Which biaxial strain in the (0001) plane gives BN (wurtzite) a band gap of 5.00 eV, within 0.02 eV? Runs with PBE in CP2K settle this. The available settings are -3, -1.5, 0, +1.5 and +3 %. Runs cannot be performed anywhere else.

A first calculation at -1.5 % yields 5.17 eV. Since the result exceeds the target and one run gives no direction, we next try +1.5 % and obtain 5.42 eV. A linear estimate from the last two runs puts the target near -3.5 %. We take the closest setting, -3 %, and obtain 5.00 eV. This is within the tolerance of the target, so the search ends here.

Below is a summary of every run, listed in the order in which it was done.

```
strain (%)  band gap (eV)
-1.5                 5.17
1.5                  5.42
-3                   5.00
```